### Selection of a crystal with a given effective electron mass from crystals that contain calcium

Among 10 crystals that contain calcium, a crystal with an effective electron mass of 0.486 mₑ (tolerance 0.020 mₑ) is sought. Candidates are calculated one after the other with PBE using SIESTA. In the following table, the minimum direct gap known from earlier calculations is shown for each candidate.

| candidate | structure | minimum direct gap (eV) |
|---|---|---|
| BaCaAsI | Pmm2 | 1.033 |
| CaBr2 | Pnnm | 4.583 |
| CaSc2CO2 | I4/mmm | 0.645 |
| SrCaHf2O6 | Pmm2 | 4.024 |
| CaTi2SnO6 | Fm-3m | 1.590 |
| SrCaTeS | R3m | 2.484 |
| Ca2ZnCdO4 | Cm | 1.612 |
| BaCaZr2O6 | I-42m | 3.613 |
| CaZr2PbO6 | P4mm | 3.406 |
| CaClF | P6_3/mmc | 5.643 |

Among crystals that contain calcium, those with a larger minimum direct gap have mostly been found to have a larger effective electron mass as well. The choice is guided accordingly.

Starting with SrCaHf2O6, the result is 0.638 mₑ. Too high a value calls for a smaller minimum direct gap, and CaZr2PbO6, with 3.406 eV, is calculated next, yielding 0.498 mₑ. The search is ended here, since this crystal is the one sought. It was found after two runs.